At which biaxial strain in the (010) plane does the density of WMo3S8 (Pmm2) reach 5.54 g/cm³, within 0.01 g/cm³? We answer this with r2SCAN+D3(BJ) calculations in VASP 6.6.1. Runs are only possible at the settings -1, 0, +1 and +2 %.

We start at 0 % and obtain 5.63 g/cm³. So far the result is too high. It is known that stretching a crystal usually lowers its density, so +1 % is the next setting to try. It gives 5.54 g/cm³. That is close enough to the target of 5.54 g/cm³, and no further runs are needed.